**Finding the biaxial strain in its plane that gives Nb5S8 (single layer) the wanted film height**

At what biaxial strain in its plane does Nb5S8 (single layer) reach a film height of 9.50 Å, within 0.01 Å? To find out, I run calculations with PBE in GPAW 26.7.0. Runs are possible only at the following settings: 0, +0.8, +1.6 and +3.2 %.

The first run, at 0 %, gives 9.60 Å. The starting point was the extreme setting, and the value it produced was too high. Because no setting lies further out, the remaining candidates are all on one side. Running +1.6 % gives 9.50 Å. The result is within the tolerance, so no further runs are needed. The search took two runs in total.